Searching films that contain silicon for a given work function

Which of 10 films that contain silicon has a work function of 4.090 eV, within 0.060 eV? To answer this, the candidates are calculated one at a time with r2SCAN in VASP. The table below lists the mean nearest-neighbour distance of each candidate. These values come from earlier calculations.

| candidate | crystal structure | film | mean nearest-neighbour distance (Å) |
|---|---|---|---|
| Pd6Si2Ge(10-10) | P-62m | 17.0 Å | 2.431 |
| BaPtSi3(100) | I4mm | 4.4 Å | 2.616 |
| Mg2Cu3Si(10-10) | P6_3/mmc | 12.9 Å | 2.534 |
| CrMoSi2(001) | P2_1 | 4.7 Å | 2.334 |
| YbSi(001) | Cmcm | 9.6 Å | 2.721 |
| PdPtSi2(010) | Pmc2_1 | 6.0 Å | 2.370 |
| ZrTiPt2Si2(100) | Pmn2_1 | 7.7 Å | 2.488 |
| W2MoSi6(100) | Fmmm | 9.1 Å | 2.520 |
| CoNiSi2(010) | Pmn2_1 | 15.5 Å | 2.252 |
| Pt2SiGe(100) | Pmn2_1 | 3.6 Å | 2.433 |

The choice is guided by earlier results. For films that contain silicon, those with a larger mean nearest-neighbour distance mostly show a smaller work function.

The first candidate is W2MoSi6(100). Its work function comes out as 4.269 eV. This is too high. So the next candidate should have a larger mean nearest-neighbour distance. It is Mg2Cu3Si(10-10), with a mean nearest-neighbour distance of 2.534 Å. It gives 4.033 eV. Mg2Cu3Si(10-10) meets the target of 4.090 eV with 4.033 eV. The search took two runs.